**On the pressure needed for a given effective hole mass in H3C4S2NO (P-1)**

Which pressure gives H3C4S2NO (P-1) an effective hole mass of 0.81 mₑ, within 0.02 mₑ, is determined here by calculations with r2SCAN-L in VASP. Structural relaxation preceded these calculations and was done with HSE06+D3. Runs could be performed at 0, 0.5, 1 and 1.5 GPa and at no other settings.

The search begins at 0 GPa, which gives 1.05 mₑ.

With the first run placed at the extreme end of the range and its result too high, the search could only move in one direction. 1 GPa was therefore tried next, giving 0.82 mₑ.

Since this is within the tolerance of the target value, the search was complete after two runs.